This section determines the share of Na replaced by K at which the volume per atom of Na3SbS4 (I-43m) reaches 25.3 Å³, within 0.3 Å³. The question is answered by calculations with r2SCAN in the unnamed code. The set of permitted settings comprises 0, 33.3, 66.7 and 100 % and nothing beyond these.

At 0 %, the first run produces a value of 23.1 Å³.

Because the initial run employed an extreme setting and its result fell short of the target, the search can continue in one direction only. The setting 66.7 % is taken next and yields 26.9 Å³.

Drawing a straight line through the two most recent runs gives an estimate of about 39 %. Of the available settings, 33.3 % lies nearest, and the run there gives 25.1 Å³.

This value lies within the tolerance, and the search concludes.